### Finding the biaxial strain in the (001) plane at which W4Se5S3 (Pm) has the volume per atom we want

The goal is a volume per atom of 20.2 Å³ for W4Se5S3 (Pm), within 0.1 Å³. We look for the biaxial strain in the (001) plane that gives it. The runs use PET-MAD-S 1.6+D3(BJ) in UPET 0.3.1. There are runs at -1.6, -0.8, 0, +0.8 and +1.6 %. Those are the only settings we can use.

Start with 0 %. The value comes out at 19.7 Å³. Right now we are too low. From physics, stretching a crystal usually gives it more volume. So the next run should use +0.8 %. That run gives 19.9 Å³. A linear estimate from the last two points puts the target near +2.00 %. We run at +1.6 %, the closest available setting. That gives 20.2 Å³. This is close enough to 20.2 Å³. We are done, after three runs.